**A target Fermi velocity among crystals of the CdI2 type**

This workflow searches 11 crystals of the CdI2 type for one whose Fermi velocity equals 2.96 ×10⁵ m/s to within 0.30 ×10⁵ m/s, calculating candidates one after another with PBEsol in VASP.

The following table gives the mean nearest-neighbour distance of the candidates, taken from calculations made earlier.

```
candidate	mean nearest-neighbour distance (Å)
MgSi2	2.52
SrSi2	2.65
MnFe2	2.42
VTe2	2.67
Cu2Au	2.55
TaMo2	2.73
MgAl2	2.87
CaSi2	2.59
Ti2N	2.07
RhTe2	2.64
LiAg2	2.76
```

The choice is guided by earlier results for crystals of the CdI2 type, where the Fermi velocity is mostly higher when the mean nearest-neighbour distance is larger. The first candidate is CaSi2, whose Fermi velocity comes out as 6.48 ×10⁵ m/s. With the last result too high, MgSi2 is chosen next for its smaller mean nearest-neighbour distance of 2.52 Å. Its calculation gives 8.75 ×10⁵ m/s. For MgSi2 the value moved away from the target, which the rule of thumb did not predict. The mean nearest-neighbour distance therefore does not decide the outcome alone, and the search continues. With the last result too high, Ti2N is chosen next for its smaller mean nearest-neighbour distance of 2.07 Å. Its calculation gives 2.08 ×10⁵ m/s. With the last result too low, MnFe2 is chosen next for its larger mean nearest-neighbour distance of 2.42 Å. Its calculation gives 3.10 ×10⁵ m/s. This crystal satisfies the target within the tolerance, which ends the search after four runs.